Among 16 crystals of three elements, one is sought whose Debye temperature equals 452.76 K within 20.00 K. The candidates are calculated one after the other with GFN1-xTB in tblite. Earlier calculations give the following values of volume per atom for the candidates.

```
candidate  structure  volume per atom (Å³)
TaNbW12         Cmmm                 16.74
Si7GeSn4          Cm                 25.29
Si5Ge6Sn          C2                 23.74
Si6GeSn5        P3m1                 26.49
Si4SnC5         Imm2                 11.61
Si9SnC2           P3                 18.20
Al6AsP5         P3m1                 21.45
SiGe7Sn2        Imm2                 25.40
Si5SnC6           C2                 11.54
Si5Ge6Sn          Pm                 23.79
SiGe3Sn2      Cmc2_1                 26.14
Si4GeSn3          P2                 24.79
Al8As7P         P3m1                 21.60
TaSi5C6         P31m                 11.79
SiGe3Sn2          Cm                 26.36
B6P5N           P31m                 10.78
```

The choice is guided by earlier results for crystals of three elements: where the volume per atom is larger, the Debye temperature mostly takes a smaller value.

Starting with Si5Ge6Sn (C2), the calculated Debye temperature is 345.58 K.

As the value falls short of the target, the next candidate should have a smaller volume per atom. This is Al6AsP5, at 21.45 Å³, which gives 447.66 K.

This lies within the tolerance, and the crystal is accordingly the one sought.